The task was to find a crystal with a band gap of 2.8 eV, within 0.1 eV, among 8 crystals that contain bismuth. Calculations used AM05 in Quantum ESPRESSO, one crystal after another. The crystal structures had been relaxed with PBE before these calculations.

The mean atomic mass was already known for every candidate. It is listed below.

| candidate | structure | mean atomic mass (u) |
|---|---|---|
| BiClO | P4/nmm | 86.8 |
| AlInBi2 | R-3m | 139.9 |
| Rb2NaBiCl6 | P4/mmm | 61.6 |
| KYTaBiO6 | P4mm | 61.4 |
| Ni3SnBi | P-6m2 | 100.8 |
| RuBiO3 | R3c | 71.6 |
| AgBiO2 | R-3m | 87.2 |
| AlBiO3 | R3c | 56.8 |

Earlier results for crystals that contain bismuth showed a pattern. Those with a higher mean atomic mass mostly had a smaller band gap. This guided the choice.

The search began with Rb2NaBiCl6, which gave 1.6 eV. This was too low. We picked AlBiO3, with a lower mean atomic mass of 56.8 u. The result was 2.8 eV. That was within the tolerance, so this crystal was the one sought. No more crystals were tried.